The aim is to find the pressure at which ScZnAlC2 (P-4m2) has a lattice parameter c of 4.944 Å, to within 0.007 Å. The runs use PBEsol in VASP. We can only run the calculations at 0, 4, 8 and 12 GPa.

The search opens with a run at 8 GPa, which gives 4.841 Å. Our value is too low, and pressure usually shortens the lattice parameters. The search therefore moves to 4 GPa, where we get 4.889 Å. The linear estimate from the last two runs puts the target near −0.6 GPa. We run at 0 GPa, the closest setting available, and get 4.944 Å. The value lies within the tolerance of the target, so no further runs are needed.